**Which share of Se replaced by S gives the target lattice parameter a for Pb2TeSe (Pmmm)**

Using VASP with PBEsol, I looked for the share of Se replaced by S at which the lattice parameter a of Pb2TeSe (Pmmm) came to 4.34 Å, allowing a deviation of 0.01 Å. The calculations could only be run at 0, 33.3, 66.7 and 100 %.

The starting point was 0 %, and the run there gave 4.42 Å. The result from the first run, made at an end setting, was too high. Because no setting existed past that end, the search could only continue in one direction, and 66.7 % gave 4.37 Å. The result had moved toward the target without reaching it, so I pushed on to 100 % and got 4.34 Å. That was within the tolerance of the target, so the search stopped there.

For reference, these were all the runs, in the order they were done:

| share replaced (%) | a (Å) |
|---|---|
| 0 | 4.42 |
| 66.7 | 4.37 |
| 100 | 4.34 |